# Which of the crystals of space group Cmcm that contain nitrogen comes closest to the target formation energy

Which of 12 crystals of space group Cmcm that contain nitrogen has a formation energy of 0.24 eV/atom, within 0.05 eV/atom? To answer this, we calculated the formation energy of the candidates one at a time, with rev-vdW-DF2 in VASP 6.6.1. For each of the candidates, the volume per atom is available from previous calculations, as shown below.

```
candidate  volume per atom (Å³)
B3PN2                     11.04
GaB2N3                    10.01
GaP2N3                    11.36
CuC2N3                    13.42
YGaBN3                    11.45
B3P2N                     13.25
B2SbN3                    11.19
YAlBN3                    11.04
GaInBN3                   11.62
AlInBN3                   11.10
AuC2N3                    13.97
ScAlBN3                    9.89
```

Since earlier work on crystals of space group Cmcm that contain nitrogen found that a larger volume per atom usually accompanies a higher formation energy, the candidates were chosen with this in mind.

1. We began with B2SbN3 and obtained a formation energy of -0.22 eV/atom.
2. Since the value lay below the target, the next candidate was GaInBN3, which has a larger volume per atom of 11.62 Å³, and its calculation returned -0.09 eV/atom.
3. With the value below the target, we moved to B3P2N, whose volume per atom of 13.25 Å³ is larger, and found -0.32 eV/atom.
4. The value for B3P2N went the wrong way, contrary to the rule we had assumed, so other influences besides the volume per atom must play a part. We kept searching. With the value below the target, we moved to AuC2N3, whose volume per atom of 13.97 Å³ is larger, and found 0.38 eV/atom.
5. Drawing a straight line through the two most recent results points to a volume per atom of roughly 13.83 Å³. Among the candidates left, CuC2N3 lies closest, at 13.42 Å³, and its calculation returned 0.28 eV/atom.

With this result the sought crystal had been found, and no further candidates were examined.